**Looking through crystals that contain arsenic for a target elastic constant C11**

Finding which of the 10 crystals that contain arsenic has an elastic constant C11 of 298 GPa, within 2 GPa, meant calculating the candidates one after the other, which I did with PET-OMat-S in UPET.

For each candidate, the mean nearest-neighbour distance is known from earlier calculations. Here they are:

```
candidate     structure  mean nearest-neighbour distance (Å)
Ga3SbAs2          I-4m2                               2.5410
Cu2SnAsP           P4mm                               2.5250
NiAgAsBr            R3m                               2.5224
AlGa5SbAs5         P3m1                               2.5082
YAlAsP              R3m                               2.5417
B3AsN4            P-43m                               1.6944
AlGa3SbAs3         P3m1                               2.5187
K4CdAs2            R-3m                               3.0289
Mg4ZnHgAs4         P3m1                               2.6988
Al4Ga3Sb5As2        R3m                               2.6114
```

In earlier results for crystals that contain arsenic, the ones with a larger mean nearest-neighbour distance mostly have a lower elastic constant C11, so I picked candidates with that in mind.

To begin with I took Ga3SbAs2, which gave 103 GPa. Since the result was below the target, I moved to AlGa5SbAs5, with a smaller mean nearest-neighbour distance of 2.5082 Å, and got 105 GPa. To bring the value up, the next candidate needed a smaller mean nearest-neighbour distance, so I took B3AsN4 (1.6944 Å), which gave 297 GPa. That matches 298 GPa, so this crystal is the one the search was after.